Adjusting biaxial strain in the (10-10) plane to set the volume per atom of MoN (WC type)

The question was at which biaxial strain in the (10-10) plane the volume per atom of MoN (WC type) reached 9.647 Å³, within 0.020 Å³. It was answered with PBEsol calculations in the unnamed plane-wave code. Runs were available for -3, -2, -1 and 0 %, and only for these.

A first run was made at -3 %. It gave 9.518 Å³. The value so far was too low. Because stretching a crystal usually gives it more volume, the next run used -1 %, which gave 9.769 Å³. A linear estimate from the last two runs put the target at about -2.0 %. The run was made at -2 %, the closest setting available, and gave 9.642 Å³. Since this met the target within the tolerance, the search was complete after three runs.